## Dependence of the band gap of ZrTi3O8 (Cm) on strain along [100] under uniaxial stress

This section determines the strain along [100] under uniaxial stress at which the band gap of ZrTi3O8 (Cm) equals 2.38 eV to within 0.01 eV, using PBE calculations in GPAW 26.7.0. The calculations were performed on structures relaxed beforehand with PBEsol. Within the present scheme, calculations are possible exclusively at 0, +1, +2 and +3 %.

A first calculation at 0 % gives 2.32 eV.

The search began at an extreme of the available settings. The value obtained there was too low, which leaves only settings on one side. Of these, +2 % is taken next and gives 2.39 eV.

Since this is within the tolerance, the search terminates here, having required two runs.